This search goes through 10 crystals that contain beryllium, calculating one effective electron mass at a time with r2SCAN in the unnamed code, until one comes within 0.02 mₑ of 0.52 mₑ. The band gap of each candidate is known from earlier calculations and is listed below.

| candidate | structure | band gap (eV) |
|---|---|---|
| BePbN2 | I-42d | 0.488 |
| Be3CdSeS3 | R3m | 1.374 |
| BeSiN2 | Pna2_1 | 5.802 |
| SrBeO2 | Cmcm | 4.181 |
| BeCd5Se3S3 | P3m1 | 1.103 |
| Li2BeSnS4 | I-4 | 3.036 |
| Be3CoO4 | I-42m | 1.726 |
| BeCd3Se2S2 | Cmm2 | 1.764 |
| Zn3BeS4 | P-43m | 3.394 |
| BeCd2Se3 | Cc | 1.777 |

For crystals that contain beryllium, a larger band gap has mostly gone together with a larger effective electron mass in earlier results, and this helps us decide which candidate to try.

The search starts with BeCd2Se3, which gives 0.15 mₑ.

The value lies below the target. We therefore choose a crystal with a larger band gap, namely SrBeO2 (4.181 eV), which gives 0.53 mₑ.

Since this is close enough to 0.52 mₑ, we have found the crystal and stop here after two runs.